I search 14 crystals of space group Cmm2 for an effective hole mass of 0.438 mₑ ± 0.090 mₑ, calculating one candidate after another with PBEsol in VASP.

Earlier calculations give the band gap of each candidate:

<table>
<tr><th>candidate</th><th>band gap (eV)</th></tr>
<tr><td>ZnIn2Se2S2</td><td>0.968</td></tr>
<tr><td>In5B3N8</td><td>0.407</td></tr>
<tr><td>ZrHfTi2O8</td><td>2.316</td></tr>
<tr><td>TaAg3Te2Se2</td><td>1.275</td></tr>
<tr><td>TaAu3Te2Se2</td><td>0.654</td></tr>
<tr><td>Ti2SiSnO8</td><td>1.620</td></tr>
<tr><td>MnCdB4H16</td><td>2.004</td></tr>
<tr><td>ZnCd3Se2S2</td><td>0.816</td></tr>
<tr><td>Ba2Ti3PbO9</td><td>1.831</td></tr>
<tr><td>Ta2MoO8</td><td>1.264</td></tr>
<tr><td>SiGe2SnO8</td><td>1.723</td></tr>
<tr><td>Sc5Al3N8</td><td>0.486</td></tr>
<tr><td>V2MoO8</td><td>0.701</td></tr>
<tr><td>Ti2SnPb3O9</td><td>2.183</td></tr>
</table>

Among crystals of space group Cmm2, a larger band gap has mostly gone with a larger effective hole mass in earlier results. This guides which candidate I try next.

I start with In5B3N8, which gives 0.190 mₑ. Too low. I pick V2MoO8, with a larger band gap of 0.701 eV, and get 1.881 mₑ. A linear estimate places the target at about 0.450 eV in band gap. Among the remaining crystals, Sc5Al3N8 (0.486 eV) is nearest. Its result is 0.407 mₑ. This crystal meets the target, which ends the search after three runs.